For ZnS (zinc blende), the aim was to find the biaxial strain in the (001) plane at which the band gap came to 1.898 eV, to within 0.020 eV. This was done by calculations with PBE, using CP2K. Only the settings -2.4, -1.2, 0, +1.2 and +2.4 % were open to calculation.

A first run was made at +2.4 %. It gave 1.759 eV. A value that was too low came from the first run, which had used the outermost setting. This left settings on a single side, and the run with 0 % that came next gave 1.956 eV. The last two runs, joined by a straight line, pointed to about +0.7 %. The next run was therefore made at +1.2 %, the nearest setting available, and gave 1.855 eV. No setting met the tolerance. The target of 1.898 eV fell between the results for the adjacent settings 0 % and +1.2 %, of which +1.2 % came closer with 1.855 eV. Linear interpolation placed the target at about +0.7 %.